For Fe5Co2Ni3 (P2/m), which strain along [010] under uniaxial stress brings the volume per atom to 10.853 Å³? We accept a result within 0.009 Å³. Calculations are done with PBEsol, using VASP 6.6.1. Only -2, -1, 0, +1 and +2 % can be used as settings.

The search begins at 0 %, where the value is 10.773 Å³. We try +2 % next, because the value is too low and stretching a crystal usually gives it more volume. The run gives 10.855 Å³. The result lies within the tolerance, so the search is over.